## Finding the biaxial strain in the (0001) plane that gives CaMg2Sb2 (P-3m1) a target minimum direct gap

The goal is a minimum direct gap of 0.9 eV, within 0.1 eV, for CaMg2Sb2 (P-3m1), and the setting we vary is the biaxial strain in the (0001) plane. All runs use PBEsol in SIESTA. The settings open to us are 0, +1, +2 and +3 %, and no runs are possible in between.

The search begins at 0 %, where the value is 1.3 eV.

Since the extreme setting we began with gave a value that was too high, the search could only proceed in one direction. Running +2 % next gave 0.9 eV. That is close enough to the target of 0.9 eV, and no further runs are needed.